The aim is to identify which of 9 crystals of space group P4_2/nmc has a formation energy of −3.0546 eV/atom, to within 0.1000 eV/atom. The formation energy is calculated with PBEsol in VASP 6.6.1, one candidate at a time. Previous calculations have established the volume per atom of each candidate. The table below presents these values.

| candidate | volume per atom (Å³) |
|---|---|
| Zn3Sb2 | 24.11 |
| TiO2 | 9.67 |
| SnO2 | 11.41 |
| KClO4 | 16.01 |
| Sn2OF2 | 16.85 |
| CsClO4 | 19.71 |
| Ca4OF6 | 14.28 |
| Cd3As2 | 25.48 |
| Mg3As2 | 23.69 |

For crystals of space group P4_2/nmc, previous results suggest that the volume per atom and the formation energy tend to rise together: those with a larger volume per atom mostly have a higher formation energy. This serves as a guide in the present search.

Starting with Sn2OF2, the calculated formation energy is −1.8734 eV/atom.

The result is above the target, which points to a crystal with a smaller volume per atom. For SnO2, with a volume per atom of 11.41 Å³, the value obtained is −1.6335 eV/atom.

Against the expected tendency, SnO2 takes the value further from the target. Evidently, the volume per atom does not determine the outcome on its own. To lower the result, a candidate with a smaller volume per atom is selected, namely TiO2 (9.67 Å³). It yields −3.0487 eV/atom.

This crystal is therefore the one that was sought, and the search ends after three runs.